Screening crystals that contain chlorine by minimum direct gap

Among 17 crystals that contain chlorine, we look for one whose minimum direct gap is 3.259 eV, to within 0.200 eV. Each candidate is calculated in turn with PBE0@PBE, using GPAW. The geometry of each crystal comes from an earlier relaxation with r2SCAN+D3(BJ), which is a different method from the one used here.

For every candidate the mean atomic mass is already known, and the table below lists it.

| candidate | structure | mean atomic mass (u) |
|---|---|---|
| LiCl | I4/mmm | 21.20 |
| AuBiCl4 | Cmmm | 91.29 |
| AlCl3 | C2/m | 33.33 |
| Zn3Bi2S2Cl8 | C2/m | 64.12 |
| HgCl | I4/mmm | 118.02 |
| CdCl2 | P-4m2 | 61.10 |
| TeCl4 | I4_1/amd | 53.88 |
| BeCl2 | Ibam | 26.64 |
| BiSCl | Pnma | 92.16 |
| Mg3Bi2S2Cl8 | C2/m | 55.91 |
| TaI2Cl2 | Immm | 101.13 |
| Cd3Br4Cl2 | P-1 | 80.86 |
| Cd3Bi2S2Cl8 | C2/m | 73.53 |
| AuCl3 | P2_1/c | 75.83 |
| ZnCd2Cl6 | P-3m1 | 55.88 |
| BiClO | P4/nmm | 86.81 |
| ZnCdBr2Cl2 | Cm | 68.08 |

Earlier results for crystals that contain chlorine show that those with a higher mean atomic mass mostly have a smaller minimum direct gap. This guides the choice of the next candidate.

The first candidate is Zn3Bi2S2Cl8, whose minimum direct gap comes out as 4.480 eV.

Since the value is too high, the next candidate is Cd3Br4Cl2, with a higher mean atomic mass of 80.86 u. Its result is 5.000 eV.

Against expectation, Cd3Br4Cl2 ends up further from the target. The mean atomic mass is a guide, not a law, and the search continues. To bring the value down, we move to a higher mean atomic mass and take TaI2Cl2, at 101.13 u. The calculation gives 2.641 eV.

A straight line through the last two results puts the target at a mean atomic mass of about 95.82 u. Of the remaining candidates, BiSCl comes nearest, at 92.16 u, and it gives 3.281 eV.

This crystal is therefore the one we were looking for.